**Band gap of MgCdS2 (R-3m) as a function of pressure**

Which pressure gives MgCdS2 (R-3m) a band gap of 1.477 eV within 0.007 eV? Calculations with PBE in CP2K answer this. Only 0, 4, 8 and 12 GPa can be used as settings for the runs.

A first calculation at 4 GPa returns 1.393 eV. The result falls short of the target. A run at 8 GPa shows which way to move, giving 1.442 eV.

A straight line through the two latest results crosses the target at roughly 10.9 GPa. With 12 GPa as the nearest available setting, the run gives 1.480 eV. The tolerance is met, and the search concludes.

Below is a list of all runs, from first to last.

| pressure (GPa) | band gap (eV) |
|---|---|
| 4 | 1.393 |
| 8 | 1.442 |
| 12 | 1.480 |